For ZnHgSeS (P3m1), we search for the biaxial strain in the (10-10) plane that gives a density of 6.559 g/cm³, within 0.010 g/cm³. Each run uses PBEsol in GPAW. Only -4.5, -3, -1.5 and 0 % are available as settings for the runs.

The first run, at -4.5 %, gives 6.845 g/cm³. With the value too high, we turn to -1.5 %, because stretching a crystal usually lowers its density. This run gives 6.650 g/cm³. A straight line through the last two runs reaches the target at about -0.1 %. The nearest available setting is 0 %, which gives 6.556 g/cm³. This meets the target of 6.559 g/cm³ within the tolerance, which ends the search after three runs.

The table below lists every run described above, in the order we made them.

| strain (%) | density (g/cm³) |
|---|---|
| -4.5 | 6.845 |
| -1.5 | 6.650 |
| 0 | 6.556 |